Which of 11 crystals of space group C2/m that contain tungsten has a density of 14.78 g/cm³, within 0.20 g/cm³? We calculate the density for one candidate at a time, with PBEsol in Quantum ESPRESSO.

Here are the candidates with their mean atomic mass, which is already known.

```
candidate	mean atomic mass (u)
Ir3WO8	74.04
Nb2WMo2	112.31
Hf2VWC4	79.98
V2W3	130.68
Hf2NbWC4	85.22
TaWSi2Ge2	94.37
TaW6	183.43
Ta6WB7	96.09
W5Mo2	158.73
Ti2NbW3C6	67.69
Hf2TaWC4	96.23
```

Among crystals of space group C2/m that contain tungsten, a higher mean atomic mass mostly goes with a higher density, according to earlier results. The search uses this to pick the next candidate.

For TaW6, the first candidate, the density is 19.17 g/cm³.

Too high. V2W3 has a lower mean atomic mass, namely 130.68 u, so it comes next. It gives 14.85 g/cm³.

This is the crystal the search was looking for.